Using PET-OMat-S in UPET 0.3.1, we calculate the lattice parameter a of 8 crystals of space group Pm-3m that contain boron one by one until a value of 4.485 Å, within 0.010 Å, is found. The following table gives the mean atomic mass, which is known for all candidates.

| candidate | mean atomic mass (u) |
|---|---|
| SrB6 | 21.8 |
| YAg3B | 84.7 |
| BaB6 | 28.9 |
| TaNb3B4 | 62.9 |
| YB6 | 22.0 |
| MgB6 | 12.7 |
| CaB6 | 15.0 |
| CeB6 | 29.3 |

The choice of the next candidate follows a tendency seen in earlier results for crystals of space group Pm-3m that contain boron, where a higher mean atomic mass mostly goes with a larger lattice parameter a.

The search begins with CeB6. Its lattice parameter a is 4.121 Å. Since the result is too low, the next candidate should have a higher mean atomic mass. We choose YAg3B, with 84.7 u, and obtain 4.482 Å. With this result, the crystal sought has been found, after two runs in total.